## Which biaxial strain in the (001) plane gives the target in-plane stress for MgSiN2 (I-42d)

Using VASP 6.6.1 with LAK, I looked for the biaxial strain in the (001) plane at which the in-plane stress of MgSiN2 (I-42d) came to 4.7 GPa, allowing a deviation of 0.5 GPa. The calculations could only be run at -2.4, -1.2, +1.2 and +2.4 %.

I started at -1.2 %, which gave -2.6 GPa. The result so far was too low, and more stretching needs more tensile stress. That pointed to +1.2 % as the next setting, which gave 2.4 GPa.

From a linear estimate based on the last two runs, the target lay at about +2.3 %. I used +2.4 %, the nearest setting available, and got 4.6 GPa. That matched the target of 4.7 GPa within the tolerance, so I stopped.